Goal: find the biaxial strain in the (001) plane at which the minimum direct gap of InP (zinc blende) reaches 0.40 eV, within 0.01 eV. We run PBEsol calculations in VASP. We can run the calculations only at -0.75, 0, +0.75 and +1.5 %.

The run at 0 % gives 0.57 eV.

Too high so far, and the direction is unclear from a single run. We add a run at -0.75 %: 0.58 eV.

The last change takes us further off. A run at +0.75 %, on the other side, yields 0.48 eV.

The linear estimate from the last two runs points to +1.95 %. We run at +1.5 %, the closest setting we have, and get 0.40 eV.

This is within the tolerance, so the search stops here.